The aim is to find the share of Hf replaced by Ge at which Hf3N4 (I-43d) has a mean nearest-neighbour distance of 1.88 Å, within 0.01 Å. The runs use r2SCAN+D3(BJ) in the unnamed plane-wave code. The possible settings are 0, 33.3, 66.7, 83.3 and 100 %. Values between them were not calculated.

The first run is made at 0 %. The result is 2.19 Å.

A result that is too high at an extreme setting leaves settings on one side only. The search therefore continued with 33.3 %. This run gave 1.91 Å.

The last step went the right way but not far enough. The next run is at 66.7 %, further on. It gives 1.88 Å.

At 66.7 %, the result of 1.88 Å meets the target of 1.88 Å. The search ends after three runs.

The following table summarizes the runs. Their order is the order in which they were made.

<table>
<tr><th>share replaced (%)</th><th>mean nearest-neighbour distance (Å)</th></tr>
<tr><td>0</td><td>2.19</td></tr>
<tr><td>33.3</td><td>1.91</td></tr>
<tr><td>66.7</td><td>1.88</td></tr>
</table>